Here the pressure serves as the setting to be tuned. The goal is a lattice parameter c of 5.06 Å for HfPbSO2 (P4/mmm), within 0.01 Å, as calculated with PBE in CP2K 2026.2. The available runs cover the settings 0, 3, 6, 9 and 12 GPa. No other setting can be run.

The search begins at 9 GPa, which gives 5.01 Å. The last result was too low. The correction follows from the fact that pressure usually shortens the lattice parameters. The next run was made at 3 GPa. This gave 5.12 Å. The last two runs suggest, by a linear estimate, a setting of about 6.3 GPa. The closest available one is 6 GPa. It gives 5.06 Å. At 6 GPa, the value 5.06 Å lies within the tolerance. The search ends after three runs.